**YSc2Ga3N6 (C2): the biaxial strain in the (010) plane needed for a target band gap**

Calculations with PBEsol in VASP determine at which biaxial strain in the (010) plane the band gap of YSc2Ga3N6 (C2) reaches 1.438 eV, to within 0.004 eV. Calculations are available only at 0, +0.5, +1 and +1.5 %.

Starting at 0 %, the value is 1.353 eV. The opening run, at an extreme setting, gave too low a value. That leaves settings on a single side. Next is +0.5 %, with a result of 1.385 eV.

The linear estimate from the last two runs is about +1.33 %. The closest setting available is +1.5 %, which gives 1.441 eV. The value falls within the tolerance, and no further runs are needed.